I search 9 films that contain oxygen for an ionisation energy of 6.627 eV ± 0.080 eV, calculating one candidate after another with PBEsol in SIESTA 5.4.2. All calculations start from structures relaxed with LDA.

Known band gaps from earlier calculations, one per candidate:

| candidate | crystal structure | film | band gap (eV) |
|---|---|---|---|
| YTaO4(010) | P2/c | 10.7 Å | 4.197 |
| LaTaO4(001) | P2_1/c | 11.4 Å | 3.840 |
| LiNbO3(11-20) | R3c | 10.1 Å | 3.052 |
| Al2O3(001) | C2/m | 16.3 Å | 2.968 |
| ScInO3(11-20) | R-3 | 10.7 Å | 2.380 |
| HfSiO4(110) | I4_1/amd | 4.6 Å | 4.107 |
| Au4S3O3(100) | C2 | 17.1 Å | 0.213 |
| ZrSiO4(110) | I4_1/amd | 9.3 Å | 4.314 |
| NaNbO3(11-20) | R3c | 10.8 Å | 2.521 |

Earlier results for films that contain oxygen show that those with a larger band gap mostly have a higher ionisation energy. I use this to guide the choice.

The first candidate is NaNbO3(11-20), and its ionisation energy comes out as 6.353 eV.

Since the value falls short, I move to a larger band gap and choose Al2O3(001) (2.968 eV). The result is 6.678 eV.

This crystal meets the target, which ends the search after two runs.